Which pressure brings Si7Ge2Sn7 (P3m1) to the target volume per atom?

The aim is to find the pressure at which Si7Ge2Sn7 (P3m1) reaches a volume per atom of 26.836 Å³, to within 0.080 Å³. We use GFN1-xTB calculations, run in tblite 0.8.0. The workflow supports runs at 0, 1, 2, 3 and 4 GPa and at no other settings.

The starting point is 3 GPa, with a result of 25.569 Å³.

The value so far is too low. Since pressure lowers the volume per atom, the next setting to try is 1 GPa, which gave 26.384 Å³.

From a straight line through the two latest points, the target should lie near -0.1 GPa. At 0 GPa, the nearest available setting, we get 26.880 Å³.

That falls within the tolerance, which finishes the search after three runs.